## Screening crystals that contain tellurium by maximum zone-centre phonon frequency without LO shift

Which of 11 crystals that contain tellurium has a maximum zone-centre phonon frequency without LO shift of 568 cm⁻¹, within 20 cm⁻¹? You calculate the maximum zone-centre phonon frequency without LO shift for one candidate at a time with PBE in the unnamed plane-wave code. The table below lists the volume per atom of each candidate, taken from earlier calculations.

```
candidate            volume per atom (Å³)
Hg5Te3Se2 (R3m)                      34.3
TaTeO (Cmmm)                         18.8
CdHgTeS (P3m1)                       31.3
BiTe (rock salt)                     34.4
Cd2TeS (P4/mmm)                      24.9
FeTe2 (Pnnm)                         21.4
Hg3TeS2 (P3m1)                       30.0
BaTe (rock salt)                     44.1
Be3HgTe2S2 (R3m)                     21.5
NaSc2CuTe4 (P4/mmm)                  25.9
Cr4AlCuTe8 (F-43m)                   26.3
```

The choice follows a trend from earlier results for crystals that contain tellurium. Where the volume per atom is larger, the maximum zone-centre phonon frequency without LO shift is mostly lower. The search begins with Hg5Te3Se2. The calculation yields a maximum zone-centre phonon frequency without LO shift of 151 cm⁻¹. Since the value falls short of the target, TaTeO comes next, with a smaller volume per atom of 18.8 Å³. It gives 563 cm⁻¹. TaTeO yields 563 cm⁻¹ and meets the target. This takes two runs in total.